The aim is to identify, among 17 crystals that contain copper, one whose formation energy equals −0.49 eV/atom within 0.07 eV/atom. Each candidate is calculated separately in CP2K using LDA. The following table lists the mean nearest-neighbour distance of the candidates, taken from previous calculations.

```
candidate	structure	mean nearest-neighbour distance (Å)
Cu2HgSnSe4	I-42m	2.43
InCuSn2O6	Amm2	1.98
AlGa2Cu3S6	C2/m	2.18
Al2CoCu	P4/mmm	2.45
NiCu2Ag3Sn2	Pmm2	2.68
LaCu5	P6/mmm	2.56
MgCu2SiSe2S2	Fmm2	2.25
CuSbF4	Cmmm	2.09
CuBiNCl	R3m	2.34
AlCuSn	Fmmm	2.65
CuSn4	Ccce	2.74
In2Ni3Cu3	Pmm2	2.51
Cu2HgSiTe4	Ama2	2.57
Ga2CuPSe2	I-4m2	2.35
Al2InCuO4	P-6m2	1.92
Al2Cu	I4/mcm	2.49
CuHgTeS	P3m1	2.36
```

Earlier results for crystals that contain copper show that those with a larger mean nearest-neighbour distance mostly have a higher formation energy. This trend guides the choice of the next candidate.

1. The initial calculation, for CuSn4, returns 0.08 eV/atom.
2. With the value too high, LaCu5 is chosen next for its smaller mean nearest-neighbour distance of 2.56 Å. The calculation returns −0.13 eV/atom.
3. From the last two results, a linear estimate suggests a mean nearest-neighbour distance of about 2.25 Å. The nearest candidate still available is MgCu2SiSe2S2, with a mean nearest-neighbour distance of 2.25 Å. It returns −0.66 eV/atom.
4. The straight line defined by the last two results meets the target at a mean nearest-neighbour distance of approximately 2.35 Å. The next calculation is therefore for Ga2CuPSe2, whose mean nearest-neighbour distance of 2.35 Å is the closest available, and it gives −0.45 eV/atom.

With this result inside the tolerance, the crystal sought has been found after four runs.